Problem: which of 13 films that contain lithium has a band gap of 4.851 eV, within 0.300 eV? The band gap is calculated with r2SCAN in VASP 6.6.1, one candidate at a time. For each candidate, the mean nearest-neighbour distance is already available from previous calculations:

```
candidate     crystal structure    film  mean nearest-neighbour distance (Å)
LiRh2As(110)            Heusler   4.1 Å                                 2.53
LiBi(110)                P4/mmm   9.4 Å                                 3.02
LiBC(11-20)            P6_3/mmc   4.1 Å                                 1.69
LiGaSe2(110)              I-42d   4.2 Å                                 2.47
LiF(110)              rock salt   4.3 Å                                 1.94
LiGa2Ir(110)            Heusler   4.3 Å                                 2.53
LiC(100)                   Immm   9.1 Å                                 1.71
Li2SiO3(110)             Cmc2_1   4.6 Å                                 1.67
LiSi2N3(110)             Cmc2_1  13.8 Å                                 1.75
LiCoAs(001)              P4/nmm  18.2 Å                                 2.44
Li2InNi(110)              F-43m   8.7 Å                                 2.57
Li2Se(111)         antifluorite  17.2 Å                                 2.57
Li2SO4(001)              P2_1/c   7.9 Å                                 1.59
```

For films that contain lithium, earlier results indicate that the band gap is mostly smaller where the mean nearest-neighbour distance is larger. The choice of candidates follows this trend. The search begins with LiC(100), which gives 3.727 eV. Too low, so a smaller mean nearest-neighbour distance is chosen: Li2SO4(001), at 1.59 Å. Result: 6.594 eV. A line through the last two points meets the target at a mean nearest-neighbour distance of about 1.66 Å. Li2SiO3(110), with 1.67 Å, lies closest and yields 4.704 eV. This crystal meets the target 4.851 eV within the tolerance, so it is the one sought. The search ends after three runs.